### Memo: band gap requirement and candidate selection among crystals of space group R3 that contain germanium

This memo reports a search among 10 crystals of space group R3 that contain germanium for one with a band gap of 0.420 eV, to within 0.100 eV. Candidates are calculated one after another with SCAN using VASP. The crystal structures had been relaxed with PBEsol before these calculations. Listed below is the mean atomic mass of each candidate, known in advance.

```
candidate       mean atomic mass (u)
Ru4Si3Ge                        70.1
Si3Ge                           39.2
Zn2Cd2GeSn3O12                  48.8
Mg2SiGeO6                       24.5
MgCdGe2O6                       37.8
Ir4Si3Ge                       115.7
SiGeSn2O6                       43.4
ZnCdGe2O6                       41.9
Co4Si3Ge                        49.1
Fe4Si3Ge                        47.5
```

Earlier results for crystals of space group R3 that contain germanium show that those with a higher mean atomic mass mostly have a smaller band gap. This guides the choice of candidates.

Starting with Co4Si3Ge gives a band gap of 0.000 eV. Too low. Moving to a lower mean atomic mass, the next candidate is SiGeSn2O6 (43.4 u), which gives 2.233 eV. The next choice follows a straight line through the last two results, which reaches the target at a mean atomic mass near 48.0 u. Nearest remaining is Fe4Si3Ge (47.5 u), with 0.377 eV. The crystal meets the requirement, so no further candidates are checked. Total: three runs.